Candidates: 13 crystals that contain magnesium. Wanted: a Debye temperature of 616 K, tolerance 10 K. The Debye temperature is computed candidate by candidate with rigid-ion Morse in LAMMPS 22 Jul 2025.

Candidates and their known mean atomic mass:

| candidate | structure | mean atomic mass (u) |
|---|---|---|
| MgZn6O7 | Cm | 37.76 |
| Mg2TiSiO6 | R-3 | 22.06 |
| MgZn2SiO5 | P4/nmm | 29.24 |
| MgAl4CoO8 | F-43m | 22.80 |
| Mg4ZnO5 | I4/m | 24.26 |
| MgZn6O7 | Imm2 | 37.76 |
| Mg3ZnSi2Sn2O12 | R3 | 31.19 |
| Mg4Zn3O7 | R3m | 28.95 |
| MgGe2O5 | Cmcm | 31.20 |
| Mg3ZnO4 | R-3m | 25.29 |
| Mg2ZrTiO6 | R3 | 28.37 |
| MgSc3ZnAlO8 | R3m | 27.11 |
| MgCoO2 | R-3m | 28.81 |

For crystals that contain magnesium, earlier results link mean atomic mass and Debye temperature. A higher mean atomic mass mostly means a lower Debye temperature. The next candidate is chosen on that basis.

The first candidate is MgZn6O7 (Imm2). Its Debye temperature comes out as 388 K.

Too low. So the next pick has a lower mean atomic mass. MgCoO2, with 28.81 u, gives 687 K.

A straight line through the last two results puts the target at a mean atomic mass of about 30.94 u. Mg3ZnSi2Sn2O12 comes nearest among those left, at 31.19 u. It gives 573 K.

That is too low. Next comes a crystal with a lower mean atomic mass: MgZn2SiO5, at 29.24 u. It gives 609 K.

Target met by MgZn2SiO5: 609 K. Runs made: four runs.